At which strain along [1-100] under uniaxial stress the transverse strain of CdSe (wurtzite) reaches -0.970 %, within 0.090 %, is determined below by a series of OFR2 calculations in VASP 6.6.1. The available runs are restricted to the settings -2.4, -1.2, +1.2 and +2.4 %.

The initial run is made at -1.2 % and gives 0.432 %. As the current value is too high and a crystal that is stretched in one direction usually shrinks across it, the search moves to +1.2 %. The result there is -0.456 %. Drawing a straight line through the two most recent results gives about +2.6 % for the target. The run at +2.4 %, the nearest available setting, gives -0.919 %. The value is within the tolerance of the target, so the search stops here, after three runs in total.